Among 10 crystals that contain lead, one with an effective hole mass of 2.150 mₑ, within 0.080 mₑ, was sought by calculating candidates in sequence with VASP and MS2. All structures had first been relaxed using PBEsol. Earlier calculations provide the following values of the band gap for the candidates.

```
candidate,band gap (eV)
Si4PbC5 (I-4),2.21
Cs4Pb4Br11Cl (Pm),3.13
TiSnPb2O6 (Pmm2),2.37
Pb2SeS (Fd-3m),0.34
Cs4Pb4BrCl11 (Pm),3.43
SiSnPb2O6 (R-3),1.77
GePb4Te4Se (R3m),0.48
Sr2TiPbO6 (P4/mmm),1.51
CsPbBrCl2 (Pmn2_1),3.34
HfTiPb2O6 (P4/mmm),2.34
```

The choice was guided by earlier results for crystals that contain lead, in which a larger band gap mostly came with a larger effective hole mass. I began with GePb4Te4Se, which gave 0.171 mₑ. This is too low, so I turned to a crystal with a larger band gap: Cs4Pb4Br11Cl, whose band gap is 3.13 eV. It gave 1.610 mₑ. With the result too low, a larger band gap was called for, and Cs4Pb4BrCl11 (3.43 eV) came next, giving 2.333 mₑ. From the last two results, a linear estimate pointed to a band gap of about 3.35 eV. Among the remaining candidates, CsPbBrCl2 was closest, with 3.34 eV, and its result was 1.686 mₑ. I found no crystal that meets the target of 2.150 mₑ. Judging by the values obtained and by the rule used to choose candidates, the sought crystal would have a band gap from 3.34 eV to 3.43 eV. None of the candidates not yet computed lies in this interval. Of those computed, Cs4Pb4BrCl11 came closest, with 2.333 mₑ.